In this exercise, the maximum zone-centre phonon frequency without LO shift of 8 crystals that contain chromium is calculated one at a time with PET-OMat-S in UPET 0.3.1 until one comes within 20.00 cm⁻¹ of 686.72 cm⁻¹. Known from earlier calculations, the mean nearest-neighbour distance of each candidate is given in the following table.

```
candidate          mean nearest-neighbour distance (Å)
VCrAs2 (P-3m1)                                  2.5063
Cr3SiO8 (Pmmm)                                  1.8628
Hf4NbCrN6 (P-3m1)                               2.2040
Zr4Cr2C3N3 (P4mm)                               2.1363
CrW2TeO12 (Imm2)                                1.8515
LuCrGe2 (Cmcm)                                  2.5373
TiCrSiC (R3m)                                   2.1590
Cr5NiTe6 (P-3m1)                                2.8030
```

Among crystals that contain chromium, earlier results show that a larger mean nearest-neighbour distance mostly goes with a lower maximum zone-centre phonon frequency without LO shift. We use this to choose the next candidate. The search begins with LuCrGe2, whose maximum zone-centre phonon frequency without LO shift is 333.57 cm⁻¹. With the value below the target, Zr4Cr2C3N3 is chosen for its smaller mean nearest-neighbour distance of 2.1363 Å. It yields 677.88 cm⁻¹. The search among the candidates therefore ends with this crystal, whose result lies within the tolerance.